The aim is to find, among 12 crystals of two elements, one whose isotopically pure lattice thermal conductivity at 300 K comes to 330 W/(m K), within 10 W/(m K). I ran PET-OMAD-S+D3(BJ) in UPET for one candidate at a time.

Each candidate's Debye temperature is known from earlier calculations and is given in the following table.

```
candidate           elastic Debye temperature (K)
BaCl2 (fluorite)                           156.80
SrS (rock salt)                            334.55
SrCl2 (fluorite)                           247.85
BP (zinc blende)                           974.97
GeO2 (rutile)                              712.58
AlSb (zinc blende)                         286.22
GaAs (zinc blende)                         311.54
InSb (zinc blende)                         191.98
ZnO (wurtzite)                             370.72
InP (zinc blende)                          288.55
AlN (wurtzite)                             911.22
ZrO2 (P4_2/nmc)                            572.89
```

The choice of candidates follows earlier results for crystals of two elements: there, those whose Debye temperature is higher mostly have an isotopically pure lattice thermal conductivity at 300 K that is higher as well.

1. For the first candidate, ZrO2, I obtained 7 W/(m K).
2. Since the result was too low, the next candidate needed a higher Debye temperature. I chose AlN, with 911.22 K, and got 333 W/(m K).

Since this result is within the tolerance, I stopped here. This is the crystal the search was for.